### Biaxial strain in the (010) plane required for a target band gap in Al2GaInO6 (Cm)

This section determines the biaxial strain in the (010) plane for which Al2GaInO6 (Cm) has a band gap of 3.05 eV, with a tolerance of 0.01 eV. The calculations were done with the unnamed plane-wave code at the r2SCAN+D3(BJ) level. Geometry relaxation had been carried out with r2SCAN and was not repeated here. Only the settings -0.8, 0, +0.8 and +1.6 % can be run.

A first calculation at 0 % yields 3.18 eV. The value is too high, and the direction of change is not yet known, so a second run is made at +0.8 %, giving 3.15 eV. Direction correct, step insufficient. The next run at +1.6 % gives 3.05 eV. This meets the target of 3.05 eV within the tolerance, and the search stops here.